At which thickness of a hydrogen-capped film with (110) faces does the electron affinity of SiC (zinc blende) come to 3.079 eV, within 0.008 eV? We answer this with PBE+D3(BJ) calculations in VASP. All calculations start from structures relaxed with LDA. The settings we can compute are limited to 4.6, 6.1, 7.7 and 9.2 Å.

The starting point is 4.6 Å, with a result of 2.564 eV.

A first run at the outermost setting gave a value that was too low. The only way to go from there is toward the other end, so we tried 7.7 Å next and got 3.077 eV. The run at 7.7 Å gives 3.077 eV, which meets the target. The search took two runs.